The minimum direct gap of crystals that contain aluminium and the search for a given value

Using LAK in VASP, I calculated the minimum direct gap for one candidate at a time, to find which of 12 crystals that contain aluminium reaches 0.84 eV within 0.10 eV. Before these calculations, the structures were relaxed with PBE.

The known values of mean atomic mass for the candidates are these:

| candidate | structure | mean atomic mass (u) |
|---|---|---|
| YScAlN3 | Imm2 | 33.8 |
| ScAlGa2O6 | R3 | 30.7 |
| Sc5AlN6 | C2/m | 28.0 |
| Al3Sb2As | P3m1 | 66.6 |
| Al2BAsN4 | Pm | 24.5 |
| LiZr2AlO6 | Pmm2 | 31.2 |
| Al2Ga2As3P | R3m | 56.1 |
| Al2GaInO6 | R3 | 33.5 |
| Al2Ga2SbAs3 | R3m | 67.5 |
| AlIn3As4 | Pmm2 | 83.9 |
| NbAlCd2S6 | R3 | 53.7 |
| Al3In3As5P | P3m1 | 69.2 |

For crystals that contain aluminium, earlier results indicate that the minimum direct gap is mostly smaller where the mean atomic mass is higher. The choice of candidates followed this. The first calculation, for Al3Sb2As, gave 0.97 eV. The result being too high, the next candidate was Al3In3As5P, which has a higher mean atomic mass (69.2 u). It gave 1.39 eV. Contrary to the rule of thumb, Al3In3As5P moved the result away from the target. The mean atomic mass clearly does not decide the matter alone, and the search went on. As the value was too high, I moved to AlIn3As4, whose mean atomic mass of 83.9 u is higher. It gave 0.79 eV. This crystal is therefore the one sought, found after three runs.